Using HSEsol in VASP 6.6.1, we search for the thickness of a film with (001) faces at which the electron affinity of BeO (P4_2/mnm) equals 1.26 eV to within 0.01 eV. All crystal structures had first been relaxed with PBEsol, and the calculations were then carried out on those structures. The only settings at which we can run the calculation are 4, 6.7, 9.4 and 12.1 Å.

At 4 Å, the first calculation gives a value of 1.61 eV. A value that is too high at an end of the range tells us which way to go, since settings exist on one side only. The next step is 6.7 Å, and this run gives 1.35 eV.

The last step went in the right direction but not far enough, so we move further on, to 12.1 Å. It gives 1.26 eV. This meets the target of 1.26 eV within the tolerance, which brings the search to an end.